Finding the pressure that sets the lattice parameter c of LaYGa2O6 (R32)

The task is to find the pressure at which LaYGa2O6 (R32) has a lattice parameter c of 13.1375 Å, within 0.0200 Å. Each trial is a PBE calculation in Quantum ESPRESSO. We are restricted to the settings 0, 5, 10 and 15 GPa, since runs are possible at these and at no others.

A first calculation at 0 GPa yields 13.2862 Å. It is known that pressure usually shortens the lattice parameters. With the present result too high, that points us towards 5 GPa, and the calculation there gives 13.1336 Å. That result is close enough to the target of 13.1375 Å, and the search ends after two runs.